For Mg2Cd2TeSe3 (Cm), the biaxial strain in the (001) plane giving a volume per atom of 28.65 Å³, with a tolerance of 0.04 Å³, was searched for. The calculations were carried out at the PBE+D3(BJ) level using GPAW. Calculations can be performed only at the following settings: -1.2, 0, +1.2 and +2.4 %.

The search was started at +2.4 %. The result was 28.96 Å³. A value that is too high has been obtained up to this point. Since stretching a crystal usually gives it more volume, the setting 0 % is selected next, and the result is 28.57 Å³. As the results at 0 % and +2.4 % enclose the target, a run at +1.2 % was carried out next. The result was 28.78 Å³. No setting reaches the target within the tolerance. The target of 28.65 Å³ lies between the results for the neighbouring settings 0 % and +1.2 %, but neither result is close enough. The closest is obtained with 0 %, at 28.57 Å³. A straight line between the two results reaches the target at about +0.5 %.